For SiS2 (CdI2 type), we look for the pressure that gives a volume per atom of 17.1 Å³ within 0.1 Å³, using HSE06+D3 calculations in VASP 6.6.1. Runs are possible only at 0, 2, 4 and 8 GPa, and the search therefore stays within this set.

Starting at 0 GPa, we find 18.3 Å³. The current value is too high. Since pressure lowers the volume per atom, the search moves to 2 GPa, which gives 17.1 Å³. This lies within the tolerance, and the search ends after two runs.